Target density: a search over crystals that contain oxygen

We search 10 crystals that contain oxygen for a density of 6.66 g/cm³, within 0.10 g/cm³. Each candidate is calculated in turn with r2SCAN+D3(BJ) in the unnamed code.

We already have the mean atomic mass for every candidate, as follows.

\begin{tabular}{lrr}
\hline
candidate & structure & mean atomic mass (u) \\
\hline
HfSiO4 & I4\_1/amd & 45.1 \\
Te2H3C4NO & P-1 & 30.6 \\
ZrSnO4 & I4\_1/a & 45.7 \\
InGaZnO4 & R3m & 44.8 \\
Ca2SiO4 & I4/mmm & 24.6 \\
SnO2 & P4\_2/nmc & 50.2 \\
Li3AlGa2O6 & Cm & 23.6 \\
Sr2SiO4 & I4/mmm & 38.2 \\
CaTiO3 & I4/mcm & 27.2 \\
CaCdC2O6 & R-3 & 27.3 \\
\hline
\end{tabular}

Among crystals that contain oxygen, earlier results link a higher mean atomic mass to a higher density in most cases. We use this to choose.

We start with CaTiO3, which gives 4.08 g/cm³.

The value is below the target, so we pick a higher mean atomic mass. InGaZnO4 has 44.8 u and gives 6.45 g/cm³.

Drawing a straight line through the last two results gives a mean atomic mass near 46.4 u. Next is ZrSnO4, with 45.7 u. It gives 6.67 g/cm³.

This crystal is the one that was looked for.